Calculations with GFN1-xTB in tblite 0.8.0 are used to find the strain along [0001] under uniaxial stress at which the volume per atom of CaMo6S8 (R-3) equals 17.614 Å³ to within 0.010 Å³. The search is confined to -1.6, -0.8, 0, +0.8 and +1.6 %, since runs are possible at these settings only.

The initial calculation is made at 0 % and returns 17.712 Å³.

Status: the value is too high. It is known that stretching a crystal usually gives it more volume. Setting −1.6 % lies on the side this indicates, and its result is 17.613 Å³. This agrees with the target within tolerance, which ends the search.